**Finding the share of Ga replaced by In that gives AlGaO3 (R3c) the wanted volume per atom**

The question here is what share of Ga replaced by In brings the volume per atom of AlGaO3 (R3c) to 9.924 Å³, to within 0.060 Å³. Calculations with PBEsol in Quantum ESPRESSO 7.5 answer it. For this check, the available settings are 0, 25, 50, 75 and 100 %, so the answer has to come from one of those.

Starting point 50 %, result 9.672 Å³. That's too low, and one run doesn't show which way to go, so the next is at 75 %. It gives 9.939 Å³.

That is within the tolerance, so the search stops here. If one wanted exactly 9.924 Å³, interpolation points to about 73.6 %.